Suppose we want the volume per atom of HfZn2SnO6 (R3) to be 11.29 Å³, give or take 0.02 Å³. What biaxial strain in the (11-20) plane is needed? Calculations with PBEsol, using VASP 6.6.1, will tell us. Only the following settings are available for the runs: -0.8, 0, +0.8 and +1.6 %.

Our first calculation is at 0 %. The result is 11.38 Å³. So far the value is too high. Since stretching a crystal usually gives it more volume, the next setting to try is -0.8 %, which gives 11.28 Å³. This lies within the tolerance, so the search is finished after two runs. An interpolation between the runs suggests that exactly 11.29 Å³ lies at about -0.720 %.